Matching a set mean nearest-neighbour distance within crystals of space group P6_3mc

The task is to find, among 12 crystals of space group P6_3mc, the one with a mean nearest-neighbour distance of 2.18 Å within 0.03 Å. Calculations with SevenNet-l3i5 in SevenNet treat the candidates one by one. The candidates and their known mean atomic masses are as follows.

```
candidate  mean atomic mass (u)
ZnSe                       72.2
SmCuSn                    110.9
ZnO                        40.7
Mg2Hf3O8                   54.8
MgCd4O5                    55.4
ZnS                        48.7
AlSbO4                     35.5
Sc2BN3                     23.8
TaC                        96.5
Zn3SeS2                    56.5
SiC                        20.0
ZnTe                       96.5
```

Among crystals of space group P6_3mc, a higher mean atomic mass mostly goes with a larger mean nearest-neighbour distance, according to earlier results. The search uses this to choose candidates.

1. The first candidate is Mg2Hf3O8. Its mean nearest-neighbour distance is 2.06 Å.
2. The value is too low, so ZnSe, with a higher mean atomic mass of 72.2 u, comes next and gives 2.49 Å.
3. The last two results, joined by a straight line, point to a mean atomic mass of about 59.7 u. Zn3SeS2 (56.5 u) lies nearest and gives 2.38 Å.
4. That is too high, so the next candidate has a lower mean atomic mass: MgCd4O5, with a mean atomic mass of 55.4 u. It gives 2.16 Å.

This crystal is the one the search looks for, so the search stops here.